Using r2SCAN+D3(BJ) in VASP 6.6.1, we calculate the density of 16 crystals that contain tungsten one by one until we find a value within 0.100 g/cm³ of 8.907 g/cm³. For each candidate the mean atomic mass is known in advance. The values are as follows.

| candidate | mean atomic mass (u) |
|---|---|
| W4TeSe6S (Cm) | 114.07 |
| WAsBr (Pm) | 112.89 |
| W2SeS3 (Pmn2_1) | 90.47 |
| V2ReWS8 (Pmm2) | 60.70 |
| W3MoTe4Se4 (Pm) | 122.81 |
| WMoSe2S2 (P-3m1) | 83.64 |
| WSnSeS3 (P3m1) | 79.62 |
| HfWS4 (P-6m2) | 81.76 |
| WTeS (P-6m2) | 114.50 |
| Nb2WMoSe4S4 (Pm) | 75.81 |
| W2SnSe2S4 (Cm) | 85.84 |
| VWMo2S8 (Pmm2) | 56.93 |
| TaNbW2S8 (Cm) | 74.83 |
| ReW2S6 (Cm) | 82.92 |
| ReWS4 (P-6m2) | 83.05 |
| WMo2Se6 (Cm) | 94.40 |

Earlier results for crystals that contain tungsten show that those with a higher mean atomic mass mostly have a higher density. We use this to guide the choice of the next candidate.

We start with TaNbW2S8. It gives 6.652 g/cm³. That is below the target, so the next candidate should have a higher mean atomic mass: WAsBr, whose mean atomic mass is 112.89 u. It gives 8.841 g/cm³. This crystal falls within the tolerance of the target, so the search ends with it.